We look for the biaxial strain in its plane that gives GeSnBi4Se8 (single layer) a mean nearest-neighbour distance of 2.847 Å, within 0.001 Å. Each run is an r2SCAN+D3(BJ) calculation in VASP 6.6.1. Runs were possible at a fixed set of settings only. These were 0, +1, +2 and +4 %.

The search begins at 0 %, with a result of 2.817 Å. It is known that stretching a crystal usually moves its atoms apart. With the value too low, the search turns to +1 %. The result there is 2.825 Å. A straight line through the last two runs hits the target at about +3.7 %. The nearest available setting is +4 %. It gives 2.847 Å. That is within the tolerance, and the search ends.

All of these runs are collected in the table below. They appear in the order they were made.

```
strain (%)  mean nearest-neighbour distance (Å)
0                                         2.817
1                                         2.825
4                                         2.847
```